The task is to pick, from 10 films that contain magnesium, one with a band gap of 2.85 eV, allowing 0.10 eV either way. The band gap of each candidate is calculated with PBE in VASP, one at a time.

The following table gives, for each candidate, the mean nearest-neighbour distance found in earlier calculations.

| candidate | crystal structure | film | mean nearest-neighbour distance (Å) |
|---|---|---|---|
| Mg2AsI(11-20) | R3m | 4.5 Å | 2.583 |
| SrMg(110) | CsCl type | 11.8 Å | 3.494 |
| MgTa2O6(001) | P4_2/mnm | 13.9 Å | 1.937 |
| MgSiO3(001) | Pnma | 9.7 Å | 1.825 |
| MgZnSeS(11-20) | R3m | 6.0 Å | 2.377 |
| La9Mg2In(111) | – | 9 Å, Mg at the surface | 3.465 |
| MgNb2O6(100) | P-42_1m | 9.5 Å | 1.879 |
| CaMg2ZnO4(001) | – | 9 Å, Ca at the surface | 2.103 |
| Mg5Se2S3(11-20) | R3m | 6.2 Å | 2.432 |
| CaMg(11-20) | R-3m | 11.1 Å | 3.374 |

Earlier results for films that contain magnesium show that those with a larger mean nearest-neighbour distance mostly have a smaller band gap. We used this to guide our choice of candidates.

1. Our first choice is Mg2AsI(11-20), with a calculated band gap of 1.89 eV.
2. That lies below the target, so we move to CaMg2ZnO4(001), which has a smaller mean nearest-neighbour distance of 2.103 Å. The calculation gives 1.21 eV.
3. Against the rule of thumb, CaMg2ZnO4(001) takes us further from the target. The mean nearest-neighbour distance is clearly not the whole story, but the search goes on. We need to bring the value up, so the next crystal should have a smaller mean nearest-neighbour distance. We pick MgSiO3(001) (1.825 Å) and get 3.37 eV.
4. A straight line through the last two results puts the target at a mean nearest-neighbour distance of about 1.892 Å. Of the candidates left, MgNb2O6(100) comes nearest, with 1.879 Å, and it gives 3.11 eV.
5. Since we are above the target, we look for a larger mean nearest-neighbour distance. For MgTa2O6(001) it is 1.937 Å, and the result is 2.75 eV.

So this is the crystal that was sought, and the search ends at this point.